**Minimum direct gap of In2O3 (P-3m1) as a function of pressure**

The target is a minimum direct gap of 0.78 eV for In2O3 (P-3m1), within 0.01 eV. The setting to vary is the pressure. Each run uses PBEsol in the unnamed code. The available settings are 0, 0.3, 0.7, 1.5, 3, 5, 7.5 and 10 GPa, and no others.

The calculation at 3 GPa comes first. It gives 0.84 eV. This is above the target. With only one run, the direction is unclear. So we also run at 5 GPa. The result is 0.91 eV. From the last two runs, a straight line puts the target at about 1.29 GPa. The nearest setting is 1.5 GPa. There we get 0.78 eV. The value lies within the tolerance, so we stop.